# The mean nearest-neighbour distance of Ga5InTe5Se (single layer) as a function of biaxial strain in its plane

For Ga5InTe5Se (single layer), we seek the biaxial strain in its plane that brings the mean nearest-neighbour distance to 2.6093 Å, allowing a deviation of 0.0010 Å. The values come from VASP calculations with PBE. Calculations are available at 0, +0.75, +1.5 and +2.25 % and at no other settings.

The first run, at 0 %, gives 2.6008 Å. The value so far is too low. Since stretching a crystal usually moves its atoms apart, the next setting is +1.5 %, which gives 2.6113 Å. Since the results at 0 % and +1.5 % bracket the target, +0.75 %, which lies between them, is tried next, giving 2.6060 Å. No available setting meets the target of 2.6093 Å within the tolerance. It lies between the results for +0.75 % and +1.5 %, which are neighbours, and the nearer one is +1.5 %, giving 2.6113 Å. Joining the two results by a straight line gives about +1.22 %.